# Tuning the mean nearest-neighbour distance of MoSiC2 (P3m1) through the biaxial strain in the (0001) plane

The task was to set the biaxial strain in the (0001) plane so that MoSiC2 (P3m1) had a mean nearest-neighbour distance of 1.9607 Å, within 0.0010 Å. Calculations with PBE in Quantum ESPRESSO 7.5 answered it. The available settings were 0, +0.8, +1.6 and +2.4 %. No others could be used.

First we tried 0 %. That gave 1.9385 Å. Stretching a crystal usually moves its atoms apart. The value so far was too low, so this fixed the side to search. We ran +0.8 % and obtained 1.9456 Å. A linear estimate put the target at about +2.50 %. The next run used +2.4 %, the nearest setting. Result: 1.9602 Å. That fell within the tolerance. No further run was needed.